We search 9 crystals that contain germanium for a crystal whose minimum direct gap is 4.143 eV to within 0.100 eV. Each candidate is calculated separately with HSE06@PBE, using GPAW 26.7.0. All calculations start from structures previously relaxed with PBE.

Each candidate is listed with its mean atomic mass, which is known beforehand.

| candidate | structure | mean atomic mass (u) |
|---|---|---|
| Si7GeSn2 | Cm | 51 |
| SiGe3 | P-4m2 | 61 |
| Mg4GeSnO8 | P3m1 | 30 |
| Li2GeO3 | Cmc2_1 | 22 |
| SiGe4SnN8 | C2/m | 39 |
| Si2GeSn3N8 | C2 | 43 |
| Na2In2GeS6 | Cc | 49 |
| Ge2N2O | Imm2 | 38 |
| Ag2GeS3 | Cmc2_1 | 64 |

We can use a trend from earlier results for crystals that contain germanium: those with a higher mean atomic mass mostly show a smaller minimum direct gap.

The search begins with Si7GeSn2, for which the minimum direct gap is 1.126 eV.

The value is too low. Li2GeO3, whose mean atomic mass is lower at 22 u, comes next and gives 5.417 eV.

We next take Mg4GeSnO8, whose mean atomic mass of 30 u is closest to the linear estimate of 31 u from the last two results. It gives 4.244 eV.

Since the result is above the target, the next candidate should have a higher mean atomic mass. We choose Ge2N2O (38 u), which gives 4.112 eV.

This crystal therefore meets the target of 4.143 eV, and the search is complete.